Finding the shear strain between [110] and [001] that gives AlP (zinc blende) a wanted minimum direct gap

We want the minimum direct gap of AlP (zinc blende) to be 3.20 eV, within 0.01 eV, and vary the shear strain between [110] and [001] to get there. The calculations use PBE in PySCF 2.15.1. Structural relaxation was done first, with PBEsol, and the calculations here were run on the resulting structures. Possible runs are restricted to the settings 0, +1.2, +2.4 and +3.6 %.

Starting at 0 %, the value comes out as 3.26 eV.

First run: extreme setting, value too high. Only the settings on one side remain, so +1.2 % comes next. Result: 3.20 eV.

The result falls within the tolerance. No further runs are needed.